The search looks for the strain along [11-20] under uniaxial stress that brings the density of NbB2 (P6/mmm) to 6.896 g/cm³ within 0.008 g/cm³, using PBEsol calculations in the unnamed code. Each run must use one of the following settings: -2, -1, 0, +1 and +2 %.

Run 1 at 0 %: 6.968 g/cm³. With the value too high, the search moves toward +1 % because stretching a crystal usually lowers its density. That run gives 6.929 g/cm³.

The linear estimate from the last two runs is about +1.8 %. The next run uses the nearest available setting, +2 %, and gives 6.891 g/cm³. This is within the tolerance, so the search ends.